Our target is a maximum zone-centre phonon frequency without LO shift of 393 cm⁻¹, within 20 cm⁻¹, among 16 crystals that contain aluminium. The maximum zone-centre phonon frequency without LO shift is calculated one crystal at a time with LDA in CP2K.

From earlier calculations we already know the bulk modulus of each candidate:

```json
[
  {"candidate": "Al2InSb3", "structure": "I-4m2", "bulk modulus (GPa)": 53.1},
  {"candidate": "Al4As3P", "structure": "P3m1", "bulk modulus (GPa)": 77.7},
  {"candidate": "AlBSbAs", "structure": "Pmm2", "bulk modulus (GPa)": 83.6},
  {"candidate": "AlIn5Bi6", "structure": "P-4m2", "bulk modulus (GPa)": 42.0},
  {"candidate": "AlNi", "structure": "CsCl type", "bulk modulus (GPa)": 190.0},
  {"candidate": "AlB3P2N2", "structure": "P-6m2", "bulk modulus (GPa)": 78.7},
  {"candidate": "InAlSb2", "structure": "P-4m2", "bulk modulus (GPa)": 51.5},
  {"candidate": "AlN", "structure": "wurtzite", "bulk modulus (GPa)": 203.4},
  {"candidate": "Al3Sb2As", "structure": "P3m1", "bulk modulus (GPa)": 60.9},
  {"candidate": "Al2Co", "structure": "CdI2 type", "bulk modulus (GPa)": 129.5},
  {"candidate": "AlGa2SbP2", "structure": "P3m1", "bulk modulus (GPa)": 74.1},
  {"candidate": "Al3Sb2As", "structure": "Imm2", "bulk modulus (GPa)": 61.5},
  {"candidate": "AlInCdO4", "structure": "R3m", "bulk modulus (GPa)": 170.9},
  {"candidate": "Al4PN3", "structure": "P-43m", "bulk modulus (GPa)": 157.3},
  {"candidate": "AlN", "structure": "rock salt", "bulk modulus (GPa)": 267.5},
  {"candidate": "AlInSbN", "structure": "R3m", "bulk modulus (GPa)": 75.7}
]
```

Earlier results for crystals that contain aluminium show that those with a higher bulk modulus mostly have a higher maximum zone-centre phonon frequency without LO shift. We use this to guide the choice. First up is InAlSb2, with a maximum zone-centre phonon frequency without LO shift of 316 cm⁻¹. Below the target, so we choose AlGa2SbP2, whose bulk modulus of 74.1 GPa is higher, and obtain 406 cm⁻¹. That is within the tolerance, so the search is over.